Task: find the share of K replaced by Na at which K2Ag4S3 (C2/m) has a band gap of 0.232 eV ± 0.010 eV, using r2SCAN in VASP. Calculations are limited to the settings 0, 25, 50 and 100 %.

We start at 0 % and obtain 0.374 eV. The first run used an end setting of the range and its result was too high, so only settings on one side remain. The next is 25 %, which gives 0.345 eV. The target is still not reached after a step in the right direction, so the next run is at 50 %: 0.231 eV. The result is close enough to 0.232 eV, and the search ends here.